The aim is a lattice parameter a of 3.7312 Å for ZrTiSi2 (Pmmm), within 0.0040 Å, and the setting to vary is the pressure. Each run is a PBE calculation in VASP 6.6.1. For this question I work with the settings 0, 3, 6, 9 and 12 GPa only, because those are the ones at which a run can be done.

To start, I take 0 GPa and get 3.7877 Å. So far the result is too high, and I know that pressure usually shortens the lattice parameters. That points me to 3 GPa. It gives 3.7705 Å. If the value changed linearly, the target would be reached at about 9.9 GPa. The closest available setting is 9 GPa. It gives 3.7421 Å. The linear estimate from the last two runs is about 11.3 GPa. The nearest setting I can use is 12 GPa, and there I obtain 3.7232 Å. I cannot reach 3.7312 Å with the settings available. The neighbours 9 GPa and 12 GPa bracket it without either being within the tolerance. My best choice is 12 GPa, with 3.7232 Å, and a straight line between the two results suggests about 10.7 GPa.